Task: find the biaxial strain in its plane that gave InS (single layer) a band gap of 0.8 eV, to within 0.1 eV. The calculations were done with PBEsol in FLEUR MaX-R8.1. Only 0, +1.5, +3 and +6 % were open to calculation, so the answer had to be chosen from among these values.

At 0 %, the first calculation gave 1.9 eV. With the first run at the end of the available range and its result too high, every remaining candidate lay on one side. We took +1.5 % next and obtained 1.6 eV. The linear estimate from the last two runs was about +5.5 %. The closest setting available was +6 %, and it gave 0.9 eV. This fell within the tolerance, so the search was complete after three runs.